This section finds the pressure giving NiPd3Ge4 (Pm) a volume per atom of 15.802 Å³, within 0.050 Å³, using PBE calculations in CP2K 2026.2. Calculations are available only at 0, 2.5, 5, 7.5 and 10 GPa.

The first run, at 0 GPa, gives 16.123 Å³. 5 GPa is chosen next. The value so far is too high, and pressure lowers the volume per atom. The run with 5 GPa gives 15.530 Å³.

Fitting a straight line to the last two results puts the target near 2.7 GPa. The run at 2.5 GPa, the closest available setting, gives 15.809 Å³. The result matches 15.802 Å³ within the tolerance. The search ends after three runs.